Adjustment of biaxial strain in the (001) plane to reach a prescribed density for GaCuSiO4 (Cc)

Sought is the biaxial strain in the (001) plane at which GaCuSiO4 (Cc) has a density of 4.75 g/cm³, within 0.01 g/cm³. Calculations with r2SCAN+D4 in the unnamed plane-wave code are used. Calculations can be carried out only at -1, -0.5, 0, +0.5 and +1 %.

At −0.5 %, a value of 4.84 g/cm³ is obtained. It is known that stretching a crystal usually lowers its density. With the current value too high, +0.5 % was therefore chosen next, and 4.77 g/cm³ was obtained.

A straight line through the last two runs reaches the target at about +0.79 %. The nearest available setting is +1 %, which gives 4.74 g/cm³. This result lies within the tolerance of the target value, so no further runs were made.